**Finding a target maximum gap near the Fermi level among carbon-doped crystals**

The task: among 11 carbon-doped crystals, find a crystal with a maximum gap near the Fermi level of 2.440 eV, within 0.090 eV. GPAW 26.7.0 with r2SCAN calculates one candidate after another. Earlier calculations give the distance to the site's neighbours of each candidate, as the following table lists.

```
candidate  crystal structure                     defect  mean distance to neighbours (Å)
Si3N4                  I-43d  C-doped, cell of 28 atoms                           1.8250
SiGe             zinc blende  C-doped, cell of 32 atoms                           2.0863
Al5GaAs6                Pmm2  C-doped, cell of 24 atoms                           2.0155
Ge3N4                  I-43d  C-doped, cell of 28 atoms                           1.9095
B2PN                   P-4m2  C-doped, cell of 32 atoms                           1.6319
Si3Ge3N8                  R3  C-doped, cell of 28 atoms                           1.8706
Si2GeN4               spinel  C-doped, cell of 28 atoms                           1.9204
Si5Ge2                  Imm2  C-doped, cell of 28 atoms                           2.0118
AlAs             zinc blende  C-doped, cell of 32 atoms                           2.0014
GaAs                wurtzite  C-doped, cell of 36 atoms                           2.0520
BN                  wurtzite  C-doped, cell of 36 atoms                           1.5782
```

Earlier results for carbon-doped crystals guide the search. In these crystals, the maximum gap near the Fermi level is mostly smaller when the distance to the site's neighbours is larger.

We begin with C-doped Al5GaAs6 and obtain 1.489 eV.

The value falls short, so the search moves to a smaller distance to the site's neighbours. C-doped Ge3N4, at 1.9095 Å, returns 1.634 eV.

The result lies below the target. We therefore turn to C-doped Si3N4, whose distance to the site's neighbours of 1.8250 Å is smaller, and obtain 2.459 eV.

The crystal thus fulfils the condition, and the search ends after three runs.